Screening crystals that contain cadmium for a prescribed minimum direct gap

Calculations with r2SCAN in VASP are used to search 10 crystals that contain cadmium for one with a minimum direct gap of 5.28 eV, within 0.06 eV. Only one candidate is calculated at a time. The following values of the formation energy are available from earlier calculations.

```
candidate,structure,formation energy (eV/atom)
CdAg2SiTe4,I-4,-0.2278
CsCdF3,cubic perovskite,-2.7338
CaCdO2,P4/nmm,-2.2670
ZnCd2O3,P-3m1,-1.3227
MgCdO2,Pmmn,-2.0768
MgCdSnO3,Pmm2,-1.6616
ZnCd3PbTe4Se,C222,-0.4952
Cd5Te3Se2,Cm,-0.6295
Mg3Cd2O5,Immm,-2.2550
Ca3Zn2CdSe3S3,P31m,-1.4392
```

Among crystals that contain cadmium, a higher formation energy has mostly been found to go with a smaller minimum direct gap. The choice of candidates is guided accordingly.

The first candidate is CdAg2SiTe4, and its minimum direct gap is found to be 0.99 eV. As the result is too low, CaCdO2 is taken next, its formation energy of −2.2670 eV/atom being lower. The calculation gives 2.13 eV. The value lies below the target. A candidate with a lower formation energy is therefore needed, and CsCdF3, with −2.7338 eV/atom, is calculated, giving 5.26 eV. This crystal meets the target within the tolerance, and no further candidates are examined after three runs.